The minimum direct gap of AlGa3AsP3 (R3m) was calculated with SIESTA at the LDA level for several values of the biaxial strain in the (0001) plane, until a value of 1.204 eV was reached within 0.030 eV. Prior to these calculations, all structures were relaxed at the PBEsol level. Only the settings 0, +1, +2 and +3 % could be sampled in the calculations.

The search was started at 0 %, where 1.382 eV was found.

The first run sat at the edge of the available settings and exceeded the target. The search therefore moved inward to +2 %, where the result was 0.962 eV.

From a straight line through the two most recent points, the target is expected at about +0.8 %. The run at +1 %, the nearest available setting, yielded 1.200 eV.

With this value, the target is reproduced within the tolerance, and the search was terminated.